The minimum direct gap of MoO3 (P2_1/c) as a function of biaxial strain in the (001) plane

In this example, runs with PBEsol in the unnamed plane-wave code are made at different settings of biaxial strain in the (001) plane until the minimum direct gap of MoO3 (P2_1/c) lies within 0.010 eV of 1.460 eV. The setting can take only the values -1, -0.5, 0, +0.5 and +1 %, and each run uses one of these.

Starting at 0 %, the calculation gives 1.345 eV. The result falls short of the target, but from one run alone the direction of change is unknown. A second run at +1 % gives 1.228 eV.

A linear estimate gives about -0.98 %. The next run uses the nearest available setting, -1 %, and yields 1.460 eV. The result lies within the tolerance of the target value, and the search stops after three runs.